**Target pressure of CdO (rock salt): scan over volume per atom**

Calculations with BLYP in the unnamed plane-wave code were used to find the volume per atom giving CdO (rock salt) a pressure of 8.8 GPa, within 0.9 GPa. The set of settings was fixed in advance at 12.71, 12.947, 12.97, 13.161, 13.989, 14.11 and 14.392 Å³, so runs could be made at these values only.

The first run, at 14.392 Å³, gave -2.2 GPa. Because a smaller volume means a higher pressure and the value so far was too low, the setting 13.161 Å³ was tried next. It gave 9.3 GPa. This was close enough to 8.8 GPa, and the search was closed after two runs. Interpolated between the runs, exactly 8.8 GPa would have been reached at about 13.2145 Å³.